The 8 films with (11-20) faces considered here are calculated one at a time with PET-OMAD-S in UPET, until one gives a surface energy of 0.503 J/m² within 0.040 J/m². For each candidate, the mean nearest-neighbour distance has already been calculated. The values are as follows.

| candidate | crystal structure | film | mean nearest-neighbour distance (Å) |
|---|---|---|---|
| LiZnSb(11-20) | P6_3mc | 6.5 Å | 2.660 |
| HfCdAu2Sn2(11-20) | R3m | 9.2 Å | 2.750 |
| HfWN2(11-20) | P-6m2 | 5.5 Å | 2.112 |
| MgZn3SeS3(11-20) | R3m | 7.9 Å | 2.303 |
| Mg2SeS(11-20) | R3m | 14.2 Å | 2.447 |
| NbSiC2(11-20) | R3m | 4.8 Å | 1.892 |
| MgCdTe2(11-20) | R3m | 9.2 Å | 2.753 |
| HfSiC2(11-20) | R3m | 8.2 Å | 1.930 |

Earlier results for films with (11-20) faces show that those with a larger mean nearest-neighbour distance mostly have a lower surface energy. This guides the choice of candidate. For MgCdTe2(11-20), the first candidate, the surface energy comes out at 0.294 J/m². The result falls short of the target. The next candidate is therefore LiZnSb(11-20), whose mean nearest-neighbour distance is smaller at 2.660 Å, and it yields 0.509 J/m². As the value meets the target of 0.503 J/m² within the tolerance, the search ends with this crystal.